## Which biaxial strain in the (0001) plane brings ZrTe (WC type) to the target mean nearest-neighbour distance?

This part looks for the biaxial strain in the (0001) plane that gives ZrTe (WC type) a mean nearest-neighbour distance of 2.8758 Å, within 0.0007 Å. All runs use LDA in VASP. The settings we can compute are limited to -0.75, 0, +0.75 and +1.5 %.

At 0 %, the first run gives 2.8778 Å.

The value so far is too high. Since stretching a crystal usually moves its atoms apart, the next setting to try is -0.75 %, which gave 2.8743 Å. This one does not resolve. The target, 2.8758 Å, falls between the results for the neighbouring settings -0.75 % and 0 %, and both are outside the tolerance. -0.75 % is the closer of the two, giving 2.8743 Å. A straight-line estimate places the target at about -0.43 %.